**Finding the right strain along [11-20] under uniaxial stress for a target volume per atom of Cs2GeSnI6 (R3m)**

Using PBEsol in GPAW 26.7.0, we search for the strain along [11-20] under uniaxial stress that gives Cs2GeSnI6 (R3m) a volume per atom of 43.07 Å³, within a tolerance of 0.03 Å³. Keep in mind that the runs are limited to -2, -1, 0, +1 and +2 %.

Our first calculation is at 0 %, and it gives 42.95 Å³. We are too low at the moment. Recall that stretching a crystal usually gives it more volume. Following that, we try +1 % next, which gives 43.09 Å³. That meets the target, so we stop after two runs. Between the runs, interpolation suggests 43.07 Å³ is reached precisely at about +0.86 %.